The aim is to find the biaxial strain in the (100) plane at which the volume per atom of K2GeSnCl6 (Pm) reaches 29.33 Å³, to within 0.06 Å³. The volume per atom is calculated with LAK in VASP. Calculations are available only at the following settings: -1.5, -0.75, 0, +0.75 and +1.5 %.

Starting at +0.75 %, the result is 30.11 Å³. Because stretching a crystal usually gives it more volume, a value that is too high points the search towards −0.75 %, where the result is 29.51 Å³. On a straight line through the two latest runs, the target falls at about −1.20 %. At −1.5 %, the nearest setting, the value is 29.21 Å³. The target of 29.33 Å³ is bracketed by the neighbouring settings −1.5 % and −0.75 %, but neither result lies within the tolerance. The closest is −1.5 %, which gives 29.21 Å³. A linear interpolation between the two results suggests that the target would be reached at around −1.20 %. No setting is therefore selected.